### Which biaxial strain in the (001) plane gives Li4ZrTiSi2O10 (P4mm) the wanted mean nearest-neighbour distance

For Li4ZrTiSi2O10 (P4mm), we vary the biaxial strain in the (001) plane and calculate the mean nearest-neighbour distance with PBEsol in Quantum ESPRESSO 7.5 until it meets 1.7642 Å, within 0.0006 Å. Only the settings -2.4, -1.2, 0, +1.2 and +2.4 % are available for runs.

A first run at −1.2 % returns 1.7677 Å. The current result is too high, and stretching a crystal usually moves its atoms apart. The next run therefore uses −2.4 % and yields 1.7646 Å. That is within the tolerance, which ends the search after two runs.